## Target energy above the undeformed crystal for BN (zinc blende): a search over isotropic strain

This workflow looks for the isotropic strain that brings the energy above the undeformed crystal of BN (zinc blende) to 14 meV/atom, allowing a deviation of 3 meV/atom, and answers the question with r2SCAN calculations in the unnamed code. Calculations are limited to a fixed set of settings, namely -3, -2.5, -2, -1.5, -1 and -0.5 %.

The initial run is made at -3 % and returns 63 meV/atom. The value obtained so far is too high. Because the energy rises as the crystal is deformed further, the search moves to -1.5 %, which gives 15 meV/atom. With this, the target of 14 meV/atom is met within the tolerance, and no further runs are needed.